The question is which of 13 crystals of space group R3m has a transverse speed of sound of 3.312 km/s, within 0.090 km/s. The transverse speed of sound is calculated for one candidate at a time, with PET-OMat-S in UPET 0.3.1.

For every candidate, the mean atomic mass is known beforehand. The following table gives it.

\begin{tabular}{lr}
\hline
candidate & mean atomic mass (u) \\
\hline
Al2NiAg & 55.1 \\
NiCuRu2 & 81.1 \\
NbSi4C5 & 26.5 \\
Zn2AuIrGe2 & 110.9 \\
ZrSiC2 & 35.8 \\
Ti2Mo2C3 & 46.2 \\
Cu3AsSe3S & 66.8 \\
CaFe4HgO8 & 42.3 \\
Nb3V3Ru2 & 79.2 \\
ZnCd3Te3Se & 108.0 \\
Si5Sn2 & 54.0 \\
Ge7Sn3 & 86.5 \\
GdYPt2Sn2 & 145.6 \\
\hline
\end{tabular}

For crystals of space group R3m, earlier results link mean atomic mass and transverse speed of sound. When the mean atomic mass is higher, the transverse speed of sound is mostly lower. This guides the search.

1. First, Nb3V3Ru2 is calculated. Its transverse speed of sound is 2.893 km/s.
2. The result is too low. The search moves to a lower mean atomic mass. The next candidate is Cu3AsSe3S, at 66.8 u. It yields 1.846 km/s.
3. Against the rule of thumb, Cu3AsSe3S moved the value away from the target. The mean atomic mass is therefore not the only thing that matters. The search proceeds. Since the result is too low, the next candidate has a lower mean atomic mass. It is NbSi4C5, whose mean atomic mass is 26.5 u. The calculation gives 4.998 km/s.
4. A straight line through the last two results puts the target at a mean atomic mass of about 48.1 u. Among the remaining candidates, Ti2Mo2C3 comes nearest, at 46.2 u. It gives 3.691 km/s.
5. A linear estimate from the last two results points to a mean atomic mass of about 51.9 u. The closest remaining candidate is Si5Sn2, with 54.0 u. Its result is 3.335 km/s.

The value meets the target of 3.312 km/s. The search ends with this crystal.